## Finding a crystal with a wanted maximum zone-centre phonon frequency without LO shift among crystals that contain gallium

The task is to find which of 13 crystals that contain gallium comes to a maximum zone-centre phonon frequency without LO shift of 277.21 cm⁻¹, allowing 20.00 cm⁻¹. The candidates are calculated with MACE-MPA-0 in MACE, one at a time. Earlier calculations give the bulk modulus for every candidate, as shown in the following table.

```json
[
  {"candidate": "Al2GaCo2", "structure": "P3m1", "bulk modulus (GPa)": 131},
  {"candidate": "GaAlAs2", "structure": "P-4m2", "bulk modulus (GPa)": 74},
  {"candidate": "Ga2PN", "structure": "P-4m2", "bulk modulus (GPa)": 80},
  {"candidate": "AlGa3Sb2As2", "structure": "R3m", "bulk modulus (GPa)": 52},
  {"candidate": "AlGaIn2Sb2As2", "structure": "Fmm2", "bulk modulus (GPa)": 50},
  {"candidate": "Lu2MgGa", "structure": "Heusler", "bulk modulus (GPa)": 56},
  {"candidate": "AlGaIn2Sb4", "structure": "P-42m", "bulk modulus (GPa)": 46},
  {"candidate": "Al3Ga2InP6", "structure": "P31m", "bulk modulus (GPa)": 86},
  {"candidate": "AlGa2In2N5", "structure": "Imm2", "bulk modulus (GPa)": 143},
  {"candidate": "Mg2Al2GaInO8", "structure": "Pm", "bulk modulus (GPa)": 163},
  {"candidate": "Ta3Nb3Ga2", "structure": "Pmm2", "bulk modulus (GPa)": 125},
  {"candidate": "Sc2GaIn2N5", "structure": "R3m", "bulk modulus (GPa)": 174},
  {"candidate": "Lu2GaInO6", "structure": "P-6m2", "bulk modulus (GPa)": 158}
]
```

Earlier results for crystals that contain gallium show that those with a higher bulk modulus mostly also have a higher maximum zone-centre phonon frequency without LO shift. This was used to guide the choice of candidates. The first calculation is for AlGa2In2N5 and gives 686.66 cm⁻¹. This is too high, so the next candidate has a lower bulk modulus: AlGaIn2Sb2As2, with 50 GPa. It gives 295.07 cm⁻¹. This result is close enough to the target of 277.21 cm⁻¹, so the search ends with this crystal after two runs.